To find the thickness of a film with (10-10) faces at which HgS (wurtzite) has a minimum direct gap of 0.745 eV within 0.030 eV, runs at several settings are calculated with r2SCAN in GPAW 26.7.0. Calculations are available only at 3.6, 7.2, 10.8 and 14.4 Å.

At 3.6 Å, the first calculation gives 1.203 eV. The search began at the end of the range of settings, where the result came out too high. This leaves settings on one side only. With 7.2 Å the calculation gives 0.949 eV.

The direction was right, but the step was too short. A run at 14.4 Å, further along, gives 0.599 eV. The target lies between the results at 7.2 Å and 14.4 Å, so the next run is at 10.8 Å, between the two. It gives 0.754 eV. That is close enough to the target of 0.745 eV, and the search stops here.